## Selecting among crystals that contain lead by bulk modulus

The aim here is to find which of 10 crystals that contain lead has a bulk modulus of 140 GPa within 5 GPa, calculating the bulk modulus with SevenNet-0 in SevenNet for one candidate at a time.

The table below lists the mean nearest-neighbour distance of each candidate, as known from earlier calculations.

```
candidate                  mean nearest-neighbour distance (Å)
PbTiO3 (cubic perovskite)                                2.150
TiTaPb2O6 (Fm-3m)                                        2.187
TiNbPb2O6 (P4/mmm)                                       2.162
SrGe2PbO6 (P4/mmm)                                       2.096
GePbO4 (Cmmm)                                            1.973
Cd3PbSe4 (R3m)                                           2.718
SiGeSnPb (P-4m2)                                         2.679
Ca2PbH6 (P-3m1)                                          2.327
BaSrPb2O6 (Cmmm)                                         2.300
Fe2SnPbO6 (P4/mmm)                                       2.094
```

Among crystals that contain lead, a larger mean nearest-neighbour distance has mostly gone along with a lower bulk modulus in earlier results, which served as a guide in this search.

Fe2SnPbO6 is taken first, and its bulk modulus comes to 128 GPa. As the result falls short of the target, GePbO4, with a smaller mean nearest-neighbour distance of 1.973 Å, is calculated next and gives 142 GPa. This crystal meets the target within the tolerance and ends the search.